For SiC (wurtzite), the maximum zone-centre phonon frequency without LO shift depends on biaxial strain in the (0001) plane. Which value gives 813.06 cm⁻¹, within 1.00 cm⁻¹? PBEsol calculations in VASP decide. We may pick from -1.5, -0.75, 0, +0.75 and +1.5 %. No other setting can be run.

At 0 %, the first run gives 825.77 cm⁻¹. That is too high. One run does not show which way to go. So a second run follows at +0.75 %. It gives 819.39 cm⁻¹.

The linear estimate from the last two runs is +1.49 %. Nearest to that is +1.5 %, which gives 813.36 cm⁻¹. The result matches 813.06 cm⁻¹ within the tolerance. We stop here.

Here are the runs, in the order in which they were carried out.

| strain (%) | max. phonon at Γ, no LO shift (cm⁻¹) |
|---|---|
| 0 | 825.77 |
| 0.75 | 819.39 |
| 1.5 | 813.36 |